**The volume per atom of ZnCdW2O8 (P2) as a function of biaxial strain in the (100) plane**

Our task is to find the biaxial strain in the (100) plane that brings the volume per atom of ZnCdW2O8 (P2) to 11.95 Å³, within 0.03 Å³. Each trial is a calculation with PBEsol, run in VASP. The available settings are limited to -1.5, 0, +1.5 and +3 %. Other settings cannot be computed.

The first run, at 0 %, gives 11.79 Å³. Here the result is too low. Since stretching a crystal usually gives it more volume, we can tell where to look rather than guess. The next run uses +1.5 %, and it yields 11.95 Å³. That value is near enough to the target, so we stop after two runs.